# Finding the thickness of a film with (100) faces that gives Si2C (Imm2) a wanted surface energy

The question here concerns Si2C (Imm2): what thickness of a film with (100) faces brings its surface energy to 1.57 J/m², give or take 0.01 J/m²? Calculations with PET-OMat-S, carried out in UPET, provide the answer. The calculations, however, can only be carried out at 4.8, 6.4, 8 and 9.7 Å, and at no other settings.

We begin at 4.8 Å, where the calculation yields 1.78 J/m². With the first setting at the end of the range giving a value that is too high, there is only one direction left in which to look. The search therefore continues with 8 Å, which yields 1.62 J/m². That step was in the right direction but too small, and a run further along at 9.7 Å yields 1.57 J/m². With this result inside the tolerance, the search stops, having taken three runs in total.